At which thickness of a film with (110) faces does the electron affinity of NaCl (rock salt) reach 1.530 eV, within 0.010 eV? LAK calculations in VASP 6.6.1 answer this. All calculations use structures previously relaxed with PBEsol. No setting other than 4, 7.9, 11.9 and 15.8 Å can be run.

Run one, at 4 Å: 1.684 eV. An extreme setting was tried first and returned a value above the target. The search continues on the one side left, with 11.9 Å, which gives 1.537 eV. This matches the target within the tolerance. The search ends here, after two runs.